### Search over strain along [001] under uniaxial stress for a given mean nearest-neighbour distance of Ti3TaSi4 (Pmmm)

The aim of this series of runs is to find the strain along [001] under uniaxial stress at which the mean nearest-neighbour distance of Ti3TaSi4 (Pmmm) reaches 2.562 Å, within 0.002 Å. Each run is a PBEsol calculation in VASP. Calculations in this data set can be run only at -3, -2, -1 and 0 %, and no intermediate settings are available.

Starting at 0 %, the value obtained is 2.582 Å.

The result up to here was too high. Given that stretching a crystal usually moves its atoms apart, the appropriate next setting was -2 %, and it gave 2.567 Å.

According to a linear estimate based on the last two runs, the target is reached at about -2.7 %. The nearest available setting is -3 %, where the result is 2.559 Å.

No setting met the tolerance. -3 % and -2 % are neighbouring settings whose results lie on either side of the target of 2.562 Å, but neither comes close enough. The closer of the two is -3 %, with 2.559 Å, and a straight line between the two results reaches the target at about -2.6 %.